At which biaxial strain in the (0001) plane does the basal-plane Drude plasma energy of Ag (hcp) reach 9.16 eV, within 0.01 eV? Calculations with r2SCAN in the unnamed plane-wave code answer this question. Only the following settings are available for the runs: -0.5, 0, +0.5 and +1 %.

A first run at 0 % results in 9.22 eV.

This is above the target, and one run does not show which way to go, so a second run is made at +0.5 %. It gives 9.16 eV.

That is close enough to 9.16 eV, so the search stops after two runs.